Target: a maximum zone-centre phonon frequency without LO shift of 387.42 cm⁻¹, within 20.00 cm⁻¹, among 14 crystals of space group Pm. Candidates are run one by one with GFN1-xTB in tblite.

The table lists the volume per atom of every candidate, taken from earlier calculations.

```
candidate	volume per atom (Å³)
Si5GeN8	11.564
AlGa2As2P	22.780
In4As3P	27.632
Al6SbAsP4	21.901
Al4Ga4SbP7	22.529
AuB3As3	18.459
Si3Sn	24.219
HfSi5C6	12.020
Ga2In2AsN3	16.957
Si5SnN8	11.566
Ga2InBAs4	21.173
Al2Ga4SbP5	22.774
Si5PbN8	12.345
Co2Ni2Si3Ge	12.930
```

Among crystals of space group Pm, a larger volume per atom has mostly gone with a lower maximum zone-centre phonon frequency without LO shift in earlier results, and the choice follows this.

For HfSi5C6, the first candidate, the result is 818.81 cm⁻¹. That is too high, so a crystal with a larger volume per atom is next: Al6SbAsP4, at 21.901 Å³. It gives 424.42 cm⁻¹. Joining the last two results by a straight line points to a volume per atom of about 22.828 Å³. Among the rest, AlGa2As2P, at 22.780 Å³, is closest. Its result is 364.69 cm⁻¹. Too low, so next is Al4Ga4SbP7, with its smaller volume per atom (22.529 Å³). It comes out at 393.62 cm⁻¹. The match to 387.42 cm⁻¹ identifies this crystal as the one sought. Four runs were made in all.